The aim here is to find the share of Sc replaced by Y at which the density of CuScO2 (R-3m) reaches 4.64 g/cm³, within 0.02 g/cm³. This is done with calculations using MACE-MPA-0 in MACE 0.3.16. Calculations can only be carried out at the following settings: 0, 33.3, 66.7 and 100 %.

Starting at 100 %, the calculated value is 4.81 g/cm³.

Since the first result was too high and it came from the setting at the very end of the range, the search had to move in the only direction left. This led to 66.7 %, which gave 4.72 g/cm³.

The last two results suggest, using a straight line, that the target lies at about 37 %. The run at 33.3 %, the nearest available setting, gives 4.60 g/cm³.

No setting gives a result within the tolerance. The settings 33.3 % and 66.7 % are next to each other, and the target of 4.64 g/cm³ falls between their results. Of the two, 33.3 % comes closest with 4.60 g/cm³, and a linear interpolation places the target at roughly 44 %.